The aim is to find the pressure at which the density of Se (P3_221) reaches 5.40 g/cm³, within 0.02 g/cm³. This is determined by calculations with PET-OMat-S+D3(BJ) in UPET. Runs are restricted to the settings 0, 0.5, 1 and 1.5 GPa.

A first calculation at 0 GPa gives a value of 5.18 g/cm³.

At this stage the result was too low. It is known that pressure raises the density. Accordingly, the search moved to 1 GPa, where the calculated value was 5.40 g/cm³.

As this is within the tolerance of the target value, no further runs were made. The search required two runs.